Mean nearest-neighbour distance as the selection criterion among crystals that contain hafnium

Among 11 crystals that contain hafnium, one with a mean nearest-neighbour distance of 2.7493 Å, within 0.0300 Å, was sought. Candidates were calculated one after another with LAK in VASP. Known values of the mean atomic mass for the candidates were as follows.

<table>
<tr><th>candidate</th><th>mean atomic mass (u)</th></tr>
<tr><td>HfAl2PbO6 (P4/mmm)</td><td>54</td></tr>
<tr><td>HfO2 (Pca2_1)</td><td>70</td></tr>
<tr><td>ZrHfGe2 (P4/mmm)</td><td>104</td></tr>
<tr><td>ZrHf3O8 (C2/m)</td><td>63</td></tr>
<tr><td>Sr2HfFeO6 (Fm-3m)</td><td>51</td></tr>
<tr><td>SrHfS3 (cubic perovskite)</td><td>72</td></tr>
<tr><td>ZrHfSi2O8 (Immm)</td><td>38</td></tr>
<tr><td>ZrHf2TiO8 (P-42m)</td><td>52</td></tr>
<tr><td>BaSrHfSnO6 (F-43m)</td><td>62</td></tr>
<tr><td>HfSe (WC type)</td><td>129</td></tr>
<tr><td>HfTiSi2 (Cmmm)</td><td>71</td></tr>
</table>

Earlier data on crystals that contain hafnium linked a higher mean atomic mass with a larger mean nearest-neighbour distance in most cases. This relation, limited to crystals that contain hafnium, directed the search. The search began with HfTiSi2, which gave 2.6360 Å. Below target, so the search moved to a higher mean atomic mass: SrHfS3 (72 u) gave 2.6986 Å. Too low. A higher mean atomic mass was sought, and ZrHfGe2, at 104 u, gave 2.7465 Å. This crystal met the target, so the search stopped here.